Which of 12 point defects in crystals that contain tellurium has a change in volume per atom of -4.54 %, within 0.30 %? The change in volume per atom is calculated for one candidate at a time. The calculations use PBE+D3(BJ) in Quantum ESPRESSO. The table below shows the distance to the site's neighbours for each candidate. These values come from earlier calculations.

```json
[
  {"candidate": "GaGeTe", "crystal structure": "R-3m", "defect": "25% As", "mean distance to neighbours (Å)": 2.46},
  {"candidate": "In4Te2SeS", "crystal structure": "P3m1", "defect": "Br-doped, cell of 32 atoms", "mean distance to neighbours (Å)": 2.87},
  {"candidate": "TeSe5", "crystal structure": "C2", "defect": "I-doped, cell of 24 atoms", "mean distance to neighbours (Å)": 2.84},
  {"candidate": "BiSbTe3", "crystal structure": "Cm", "defect": "16.7% As", "mean distance to neighbours (Å)": 2.80},
  {"candidate": "BiSb3Te5S", "crystal structure": "R3m", "defect": "Se-doped, cell of 40 atoms", "mean distance to neighbours (Å)": 2.83},
  {"candidate": "Al4TeSeS2", "crystal structure": "P3m1", "defect": "Hg-doped, cell of 32 atoms", "mean distance to neighbours (Å)": 2.65},
  {"candidate": "Bi2Te2Se", "crystal structure": "R-3m", "defect": "14.3% Sb, −1% biaxial strain in the (0001) plane", "mean distance to neighbours (Å)": 3.11},
  {"candidate": "Sn4Te2Se5S", "crystal structure": "P3m1", "defect": "25% Bi", "mean distance to neighbours (Å)": 3.00},
  {"candidate": "GaTlTeSe", "crystal structure": "P-6m2", "defect": "Sn-doped, cell of 32 atoms", "mean distance to neighbours (Å)": 2.81},
  {"candidate": "TeSe", "crystal structure": "P3_221", "defect": "I-doped, +1.6% biaxial strain in the (0001) plane, cell of 24 atoms", "mean distance to neighbours (Å)": 3.05},
  {"candidate": "Ga2In2TeSe3", "crystal structure": "P3m1", "defect": "25% Ge", "mean distance to neighbours (Å)": 2.58},
  {"candidate": "Hg4TeSe2S", "crystal structure": "Amm2", "defect": "25% Cu", "mean distance to neighbours (Å)": 2.45}
]
```

The choice is guided by earlier results. In point defects in crystals that contain tellurium, the distance to the site's neighbours and the change in volume per atom mostly rise together. A larger distance to the site's neighbours points to a larger change in volume per atom.

The first calculation is for Br-doped In4Te2SeS. It gives a change in volume per atom of 1.50 %. That is too high. So the next crystal should have a smaller distance to the site's neighbours. The choice is GaGeTe with 25% As, with a distance to the site's neighbours of 2.46 Å. It gives -4.81 %. This crystal meets the target of -4.54 %. The search is complete.